For ScAuSn (half-Heusler), a volume per atom of 21.4 Å³ is wanted, within 0.1 Å³. The share of Sn replaced by Ge that gives it is found from r2SCAN calculations in the unnamed code. Only the settings 0, 25, 50, 75 and 100 % are available for runs.

The first run is made at 100 %. It gives 20.2 Å³. Too low a value was returned by the first run. That run had been made at an extreme setting. For this reason the remaining candidates all lie on one side, and 75 % is taken next. The result is 20.8 Å³. By a linear estimate, about 50 % is needed. This is rounded to 50 %. There, 21.4 Å³ is obtained. The target of 21.4 Å³ is therefore reached within the tolerance. The search stops here.

The runs are collected in the table below. They are given in the order in which they were carried out.

| share replaced (%) | volume per atom (Å³) |
|---|---|
| 100 | 20.2 |
| 75 | 20.8 |
| 50 | 21.4 |